The question is which of 16 films with (100) faces has an ionisation energy of 4.36 eV, to within 0.10 eV. The ionisation energy is calculated for one candidate at a time with VASP 6.6.1 at the PBEsol level. Earlier calculations give the mean nearest-neighbour distance of each candidate, as listed in the table below.

| candidate | crystal structure | film | mean nearest-neighbour distance (Å) |
|---|---|---|---|
| In3SbP2(100) | I-4m2 | 4.3 Å | 2.54 |
| Sc3Ga2N5(100) | C2/m | 18.0 Å | 2.09 |
| SiGeN2O(100) | – | 10 Å, N at the surface | 1.68 |
| MgF2(100) | rutile | 9.3 Å | 1.95 |
| AlGa2AsP2(100) | I-4m2 | 7.8 Å | 2.35 |
| In5As2P3(100) | I-4m2 | 4.2 Å | 2.51 |
| GaCu2BS4(100) | I-4 | 7.6 Å | 2.01 |
| Sc2Al2InN5(100) | C2/m | 13.2 Å | 2.04 |
| SiO2(100) | P4_12_12 | 10.1 Å | 1.58 |
| Y2Sc3N5(100) | C2/m | 14.2 Å | 2.18 |
| Al2GaP3(100) | Imm2 | 5.8 Å | 2.34 |
| GaIn3Te4(100) | I-42m | 12.4 Å | 2.86 |
| MgZn5O6(100) | C2 | 9.7 Å | 1.92 |
| Si4C(100) | I-4m2 | 3.5 Å | 2.03 |
| MgZnCdO3(100) | Imm2 | 6.7 Å | 1.96 |
| Li2CN2(100) | I4/mmm | 5.5 Å | 1.54 |

The choice is guided by earlier results for films with (100) faces, in which the ionisation energy is mostly lower where the mean nearest-neighbour distance is larger.

1. Starting with MgZnCdO3(100), one obtains an ionisation energy of 5.59 eV.
2. Being too high, the result points towards a larger mean nearest-neighbour distance. The choice falls on Y2Sc3N5(100) (2.18 Å), which gives 3.13 eV.
3. Joining the last two results by a straight line suggests a mean nearest-neighbour distance near 2.07 Å. Among those left, Sc3Ga2N5(100) (2.09 Å) is the nearest and gives 4.37 eV.

This is the crystal that was sought, and the search ends after three runs.